This protocol describes a search through 8 manganese-doped crystals that contain sulfur for a change in volume per atom of 0.416 %, within 0.020 %. The candidates are calculated one by one with the unnamed plane-wave code at the PBEsol level. Previous calculations provide the distance to the site's neighbours of all candidates, and we summarise them in the table that follows.

| candidate | crystal structure | defect | mean distance to neighbours (Å) |
|---|---|---|---|
| Mg2InCuS4 | I-42m | Mn-doped, cell of 32 atoms | 2.34 |
| Zn2CdHgS4 | P3m1 | Mn-doped, cell of 32 atoms | 2.39 |
| MgZnCd2S4 | P3m1 | Mn-doped, cell of 32 atoms | 2.42 |
| Cu2AgPS4 | I-42m | Mn-doped, cell of 32 atoms | 2.28 |
| NiCuS2 | P3m1 | Mn-doped, cell of 36 atoms | 2.27 |
| TiS | WC type | Mn-doped, cell of 36 atoms | 2.46 |
| CuAsS | Pnma | Mn-doped, cell of 24 atoms | 2.33 |
| Cu2ZnSnS4 | I-4 | Mn-doped, cell of 32 atoms | 2.35 |

Among manganese-doped crystals that contain sulfur, a larger distance to the site's neighbours mostly goes with a smaller change in volume per atom, as earlier results show. We use this to choose which candidate to calculate.

We start with Mn-doped TiS and obtain a change in volume per atom of -0.164 %.

Too low. The next candidate should have a smaller distance to the site's neighbours, so we take Mn-doped Zn2CdHgS4, whose distance to the site's neighbours is 2.39 Å. Result: 0.407 %.

This crystal is therefore the one we were looking for, and the search ends after two runs.